**The biaxial strain in the (001) plane that gives RbAu (CsCl type) a chosen electronic permittivity**

For RbAu (CsCl type), the electronic permittivity depends on biaxial strain in the (001) plane. The aim is a value of 5.12, within 0.01. The calculations are done with PBE in the unnamed plane-wave code. The settings at which a calculation may be performed are restricted to 0, +0.75, +1.5 and +2.25 %.

Start at +0.75 %. The result is 5.23. The value is above the target. The direction is not yet known. A second run at 0 % gives 5.29. A linear estimate from the last two runs points to about +2.13 %. The run at +2.25 % is the nearest possible. Its value is 5.12. The value is close enough to the target. No further runs are needed.